# Si8GeC7 (Pm): finding the biaxial strain in the (001) plane that gives the wanted strain normal to the plane

At what biaxial strain in the (001) plane does the strain normal to the plane of Si8GeC7 (Pm) come to -0.141 % within 0.030 %? I determined this with PET-OMAD-S calculations in UPET. The available runs cover -1, -0.5, +0.5 and +1 % and nothing in between.

The first run, at -0.5 %, gives 0.150 %. With the value too high, I used what is known from physics: a crystal that is stretched in a plane usually gets thinner across it. That pointed me to +0.5 %, and the run gave -0.157 %. That is within the tolerance, so I ended the search here after two runs. By interpolation between runs, the value would be exactly -0.141 % at about +0.448 %.